The task is to find, among 10 crystals that contain indium, a crystal with a band gap of 0.393 eV, within 0.070 eV. Each candidate is calculated in turn with HSE06 in PySCF. Before these calculations, all structures had been relaxed with PBE.

For every candidate, the mean atomic mass is already known and listed here.

| candidate | structure | mean atomic mass (u) |
|---|---|---|
| Al3InAs2P2 | Pm | 51 |
| In4PN3 | P-43m | 67 |
| In3As2P | P3m1 | 88 |
| In3AsP2 | P3m1 | 80 |
| AlGaInN3 | P3m1 | 42 |
| InAs | wurtzite | 95 |
| In2AsP | R3m | 84 |
| AlGaIn2Sb4 | P-4m2 | 102 |
| GaInSb2 | P-4m2 | 107 |
| AlGaIn2As4 | P-4m2 | 78 |

Among crystals that contain indium, a higher mean atomic mass has mostly gone with a smaller band gap in earlier results, which helps us decide what to try.

The search begins with In3AsP2, which gives 0.542 eV. With the result above the target, the next choice is In2AsP, which has a higher mean atomic mass of 84 u. Its result is 0.385 eV. That lies close enough to 0.393 eV, so this is the crystal the search was meant to find.